The minimum direct gap of AlInP2 (P-4m2) depends on the strain along [100] under uniaxial stress. We look for the setting that gives 2.521 eV, within 0.010 eV. Each run uses HSE06@PBE in GPAW 26.7.0. All structures are first relaxed with PBEsol. Only then do we compute the values. We can run the calculation only at -3.6, -2.4, -1.2 and 0 %.

We start at -3.6 %. The result is 2.296 eV. With the first run placed at the extreme end of the range and its result too low, the search could only move in one direction. -2.4 % was therefore tried next, giving 2.377 eV.

Fit a straight line to the last two points. It predicts the target at about -0.3 %. At 0 %, the nearest setting, we obtain 2.527 eV. The result is within the tolerance, so no further run is needed.